# Tuning the maximum zone-centre phonon frequency without LO shift of BN (single layer) by biaxial strain in its plane

The question was at which biaxial strain in its plane the maximum zone-centre phonon frequency without LO shift of BN (single layer) reached 1525.7 cm⁻¹, within 7.0 cm⁻¹. I answered it with calculations using Tersoff in LAMMPS. I was limited to runs at 0, +0.75, +1.5 and +2.25 %, so no intermediate settings were tried.

At 0 %, the first result was 1664.5 cm⁻¹. The result from the first run, made at an end setting, was too high. Because no setting existed past that end, the search could only continue in one direction, and +1.5 % gave 1573.3 cm⁻¹. A straight line through the last two runs reached the target at about +2.28 %. The nearest available setting was +2.25 %, which gave 1528.9 cm⁻¹. That was within the tolerance of the target, so the search stopped there.